The strain along [100] under uniaxial stress is sought at which MgVO2 (C2/m) has a volume per atom of 9.65 Å³ within 0.01 Å³. Each run is an HSE06 calculation in the unnamed plane-wave code. The accessible settings are limited to -1, 0, +1 and +2 %.

First run: 0 %, with 9.59 Å³. The value so far is too low. Since stretching a crystal usually gives it more volume, the next setting is +1 %, which gives 9.65 Å³. The target 9.65 Å³ is met within the tolerance, which ends the search after two runs.